To find the strain along [001] under uniaxial stress at which AlN (zinc blende) has a transverse strain of -0.8 % (within 0.1 %), calculations were run with CHGNet 0.3.0+D3(BJ) using the chgnet package. Calculations exist at -2, -1, +1 and +2 %. Settings in between were not run.

At -1 %, the first calculation gives 0.4 %.

The current value is too high, and a crystal that is stretched in one direction usually shrinks across it. The search therefore moves to +2 %, which gives -0.8 %.

This is within the tolerance, and the search ends after two runs.